### Search among crystals that contain gold for a target elastic constant C33

Candidates: 14 crystals that contain gold. Wanted: an elastic constant C33 of 89 GPa, allowing 4 GPa. Each is calculated in turn with SevenNet-0 in SevenNet.

Table of volumes per atom for the candidates, taken from earlier calculations:

| candidate | volume per atom (Å³) |
|---|---|
| TiAu8 (I4/mmm) | 17.8 |
| CoAu5Sn6 (P-3m1) | 22.6 |
| K5AuCS (R3m) | 40.5 |
| BaAuSi2Ge (I4mm) | 22.0 |
| In7Au4Sb (R3m) | 25.2 |
| InAgAu2 (I-4m2) | 19.0 |
| Ag2AuSn (P3m1) | 20.3 |
| Au3Bi2 (P-3m1) | 25.0 |
| Gd2AuSb4 (P-4m2) | 27.2 |
| Co2Au (I4/mmm) | 13.5 |
| CuAu5Sn6 (P-3m1) | 23.1 |
| La2Ti3AuSi4 (P-4m2) | 19.8 |
| In2CuAu3 (P4mm) | 18.7 |
| AgAu5Sn6 (P-3m1) | 23.9 |

In earlier results for crystals that contain gold, a lower elastic constant C33 was mostly found together with a larger volume per atom. This steers the choice.

For InAgAu2, taken first, the calculated elastic constant C33 is 111 GPa.

Too high, so next a crystal with a larger volume per atom: CoAu5Sn6 (volume per atom 22.6 Å³), which gives 103 GPa.

Linear estimate from the last two results: target near a volume per atom of 28.9 Å³. Closest remaining candidate is Gd2AuSb4 (27.2 Å³). Result: 68 GPa.

From a linear estimate the target should lie at a volume per atom of about 24.4 Å³. The nearest candidate still untried is AgAu5Sn6, at 23.9 Å³, which gives 91 GPa.

Match found: this is the crystal that was looked for. Search closed.